Problem: which of the 9 crystals of space group R-3m that contain oxygen has an elastic constant C11 of 304.66 GPa, to within 6.00 GPa? The elastic constant C11 is calculated with LDA in SIESTA 5.4.2, one candidate at a time.

We begin with the volume per atom of each candidate, known from earlier calculations.

```json
[
  {"candidate": "InAgO2", "volume per atom (Å³)": 14.4},
  {"candidate": "LiAu3O2", "volume per atom (Å³)": 15.1},
  {"candidate": "Na3LiO2", "volume per atom (Å³)": 17.2},
  {"candidate": "InAuO2", "volume per atom (Å³)": 14.3},
  {"candidate": "LiCu3O2", "volume per atom (Å³)": 11.8},
  {"candidate": "Mg2ZnCdO4", "volume per atom (Å³)": 10.0},
  {"candidate": "CuPdO2", "volume per atom (Å³)": 10.6},
  {"candidate": "LiIn3O2", "volume per atom (Å³)": 18.8},
  {"candidate": "YAgO2", "volume per atom (Å³)": 15.8}
]
```

Earlier results suggest that, for crystals of space group R-3m that contain oxygen, a larger volume per atom usually comes with a lower elastic constant C11, so we choose accordingly. The calculation for LiCu3O2, taken first, gives 124.53 GPa. Too low, so Mg2ZnCdO4 is tried next, with its smaller volume per atom of 10.0 Å³. Result: 307.82 GPa. This is the crystal we were looking for, so the search ends here.